At which biaxial strain in the (001) plane does the strain normal to the plane of ZrSi2 (Cmcm) come to -0.782 %? The tolerance is 0.070 %. To answer this, I ran SevenNet-l3i5 calculations in SevenNet. Results can be computed for -1, -0.5, +0.5 and +1 %, but not for any other setting.

The first run, at -1 %, gives 0.748 %.

So far the result is too high. Since a crystal that is stretched in a plane usually gets thinner across it, the next setting should be +0.5 %. The run with +0.5 % gives -0.377 %.

A straight line through the last two runs reaches the target at about +1.04 %. The nearest available setting is +1 %. It gives -0.742 %.

This is within the tolerance. The search is complete.